The question is which pressure gives Si3GeSnC3 (P3m1) a volume per atom of 13.33 Å³, to within 0.05 Å³. I answered it with r2SCAN calculations in GPAW 26.7.0. Runs are only available at 0, 3, 6, 9 and 12 GPa.

I started at 6 GPa and got 13.58 Å³. So far the result is too high. Because pressure lowers the volume per atom, the setting moves to 12 GPa, which gives 13.10 Å³. A straight line through the last two runs reaches the target at about 9.1 GPa. The nearest available setting is 9 GPa, which gives 13.33 Å³. This is within the tolerance, and the search is done.